The aim here is to find the pressure at which the mean nearest-neighbour distance of Ca2TiCrO6 (P4/mmm) comes to 2.0263 Å, within 0.0020 Å. Each step is a PET-OMat-S calculation run in UPET 0.3.1. Since calculations could be done at 0, 4, 8 and 12 GPa only, the question must be answered among these values.

The search opens with a run at 4 GPa, which gives 2.0548 Å. At present the result is too high. We know that pressure usually brings the atoms closer together, and this points towards 8 GPa. That setting gives 2.0398 Å. A linear estimate based on the last two results gives about 11.6 GPa. The closest setting available is 12 GPa, and there the result is 2.0271 Å. The result is therefore acceptable and no further runs are needed.